Setting the biaxial strain in the (001) plane to match a wanted volume per atom for CaSn3 (Cu3Au type)

Goal of this workflow: a volume per atom of 27.10 Å³ (within 0.04 Å³) for CaSn3 (Cu3Au type), reached by adjusting the biaxial strain in the (001) plane. Each run is an r2SCAN calculation in VASP. Calculations are possible at -1.5, -0.75, 0, +0.75 and +1.5 %, and at no other settings.

To begin, we calculate at 0 %. The result is 26.67 Å³. The result so far is too low. Since stretching a crystal usually gives it more volume, the next run moves to +0.75 %, which gives 26.90 Å³. A straight line through the last two runs reaches the target at about +1.40 %. The nearest available setting is +1.5 %, which gives 27.10 Å³. That is close enough to 27.10 Å³, and the search ends after three runs.